# Searching crystals of space group Pmmn for a target Debye temperature

The question here is which of 11 crystals of space group Pmmn has a Debye temperature of 472.0 K, within 10.0 K, with the Debye temperature calculated for one candidate at a time at the PET-OMat-S level in UPET. The mean atomic mass of every candidate is already known and is listed in the following table.

| candidate | mean atomic mass (u) |
|---|---|
| TaVNi4 | 77.8 |
| VNi3 | 56.8 |
| Cu3Ag | 74.6 |
| Mn3Fe3Ge2 | 59.7 |
| NiCu2Sn | 76.1 |
| Ni3Pd | 70.6 |
| SrLaPd4Ge4 | 94.3 |
| NiIr | 125.5 |
| Cu3Bi | 99.9 |
| Cu3Pb | 99.5 |
| CuAg | 85.7 |

Among crystals of space group Pmmn, earlier results indicate that a higher mean atomic mass mostly goes together with a lower Debye temperature, which served as a guide in selecting the next candidate.

NiCu2Sn is taken as the first candidate and yields 292.8 K.

Because the last value is too low, VNi3 is chosen next for its lower mean atomic mass of 56.8 u, yielding 483.7 K.

A straight line through the last two points indicates a mean atomic mass of about 58.0 u, and Mn3Fe3Ge2, whose mean atomic mass of 59.7 u is the nearest among the rest, returns 470.9 K.

This value matches the target of 472.0 K within the tolerance, so this crystal is the one sought.